The question is which pressure brings the density of SrSnS3 (Amm2) to 4.04 g/cm³ within 0.02 g/cm³. It is answered by runs with PET-OMat-S in UPET 0.3.1. Runs are possible only at 0, 1.5, 3 and 4.5 GPa.

The first run, at 0 GPa, gives 3.93 g/cm³. So far the value is too low. It is known that pressure raises the density. This points to 3 GPa as the next setting. The result is 4.14 g/cm³.

Joined by a straight line, the last two runs reach the target at about 1.6 GPa. So the next run is at 1.5 GPa, the nearest setting available. It gives 4.04 g/cm³. This is within the tolerance of the target. The search ends with three runs in total.